To find which of 9 crystals of space group Pmm2 came to a band gap of 2.5 eV, within 0.1 eV, candidates were calculated singly in GPAW with HSE06@PBE. The calculations used structures previously relaxed with r2SCAN+D3(BJ).

Each candidate's mean atomic mass had been known before the search and is given here.

| candidate | mean atomic mass (u) |
|---|---|
| GaB7P8 | 25 |
| AlBAs2 | 47 |
| InB3PN3 | 28 |
| AlBP2 | 25 |
| AlBN2 | 16 |
| AlB3AsN3 | 22 |
| MgSn3O4 | 56 |
| Al4B4PN7 | 18 |
| AlB3PN3 | 17 |

Earlier results for crystals of space group Pmm2 showed that those with a higher mean atomic mass mostly had a smaller band gap, and this guided the choice of candidates.

The first candidate was InB3PN3, whose band gap came out as 1.5 eV.

The value lay below the target, so AlBN2, with a lower mean atomic mass (16 u), followed. It gave 3.7 eV.

Taking a linear estimate through the two latest results, the target corresponded to a mean atomic mass of about 23 u. AlB3AsN3 came nearest with 22 u and gave 1.8 eV.

A straight line through the last two results put the target at a mean atomic mass of about 20 u. Of the remaining candidates, Al4B4PN7 came nearest, at 18 u, and it gave 2.5 eV.

The search ended here, since this was the crystal that had been sought.